Which of 13 crystals with the wurtzite structure has a band gap of 7.56 eV, within 0.20 eV? We calculate the band gap with TM in VASP 6.6.1, one candidate at a time.

The following table shows the known mean atomic mass of each candidate.

```
candidate  mean atomic mass (u)
MgTe                         76
HgSe                        140
HgS                         116
BeO                          13
AlN                          20
MgO                          20
ZnS                          49
BSb                          66
SiC                          20
MgS                          28
HgTe                        164
BP                           21
GaN                          42
```

In earlier results for crystals with the wurtzite structure, the mean atomic mass and the band gap mostly move in opposite directions, so a higher mean atomic mass points to a smaller band gap. This guides the choice.

The first candidate is HgTe, with a band gap of 0.00 eV.

The value falls short of the target, so we go to a lower mean atomic mass. For BeO (mean atomic mass 13 u), the result is 7.62 eV.

Since this is close enough to 7.56 eV, we have found the crystal and stop here after two runs.